I sought the share of Si replaced by Sn at which the mean nearest-neighbour distance of Si3Ge7 (Imm2) comes to 2.4265 Å with a tolerance of 0.0070 Å, running PET-OMat-S calculations in UPET at several settings. The available data are limited to the settings 0, 33.3, 66.7 and 100 %.

At 66.7 %, the starting point, the result is 2.5211 Å. Being above the target, this result calls for a second run to establish the direction. At 100 % I obtain 2.5600 Å. That step moved the value away from the target. The next run was therefore on the other side, at 33.3 %, and gives 2.4730 Å.

The last step went in the right direction but not far enough, so I moved further, to 0 %. This gives 2.4234 Å. This meets the target of 2.4265 Å within the tolerance, which concludes the search. Interpolation between the calculated points places exactly 2.4265 Å at approximately 2.1 %.

Every run mentioned above is listed in the next table, in the sequence in which I carried them out.

| share replaced (%) | mean nearest-neighbour distance (Å) |
|---|---|
| 66.7 | 2.5211 |
| 100 | 2.5600 |
| 33.3 | 2.4730 |
| 0 | 2.4234 |